Using CP2K 2026.2 with PBEsol, the search determines the pressure at which the minimum direct gap of CsGaO2 (Fd-3m) equals 3.614 eV, within a tolerance of 0.060 eV. Calculations are limited to a fixed set of settings, namely 0, 5, 10 and 15 GPa.

The initial run is made at 0 GPa and returns 2.762 eV. With the starting setting at the edge of what is available and its result below the target, the search can only proceed in one direction. It moves to 10 GPa, where the calculation returns 3.625 eV. The value is close enough to the target, and the workflow ends the search at this point. The runs, when interpolated, put the setting for exactly 3.614 eV at roughly 9.87 GPa.